We ask at which biaxial strain in the (0001) plane the band gap of AlInO3 (R32) reaches 2.929 eV, within 0.020 eV, and answer with PBEsol calculations in GPAW 26.7.0. Runs are available at -4.5, -3, -1.5 and 0 % and at no other setting.

We start at 0 % and obtain 2.501 eV. The opening run at the edge of the range returns a value below the target. That leaves settings on one side only, and -3 % comes next, with a result of 2.830 eV. A straight line through the two latest points meets the target near -3.9 %. At -4.5 %, the closest available setting, we obtain 2.921 eV. That meets the target of 2.929 eV within the tolerance, and the search stops after three runs.